# The density of KNaTa2O6 (P4/mmm) as a function of biaxial strain in the (110) plane

At which biaxial strain in the (110) plane does the density of KNaTa2O6 (P4/mmm) reach 6.70 g/cm³, within 0.02 g/cm³? This is answered here by calculations with SevenNet-0 in SevenNet. For reference, the available settings are -2.4, -1.2, 0, +1.2 and +2.4 %, and no others.

We begin at +2.4 %, which gives 6.52 g/cm³. A value that is too low calls for a change of setting, and stretching a crystal usually lowers its density. The next choice is +1.2 %, with a result of 6.61 g/cm³. The last two points define a straight line that meets the target at about 0.0 %. At 0 %, the closest available setting, the value is 6.71 g/cm³. The value is now close enough to 6.70 g/cm³, and the search ends after three runs.